For LuAl2BiO6 (Fm-3m), the aim is a volume per atom of 9.81 Å³ within 0.02 Å³, reached by varying the pressure. The runs use PBEsol in VASP. Runs can be carried out at 0, 3, 6 and 9 GPa, and at no other setting.

The first run, at 6 GPa, gives 9.86 Å³.

The value obtained so far is too high. Since pressure lowers the volume per atom, the next run uses 9 GPa, which gives 9.74 Å³.

No available setting meets the target within the tolerance. The target of 9.81 Å³ lies between the results for the neighbouring settings 6 GPa and 9 GPa, but neither result is close enough. The nearest is 6 GPa, with 9.86 Å³, and a linear interpolation between the two reaches the target at about 7.2 GPa.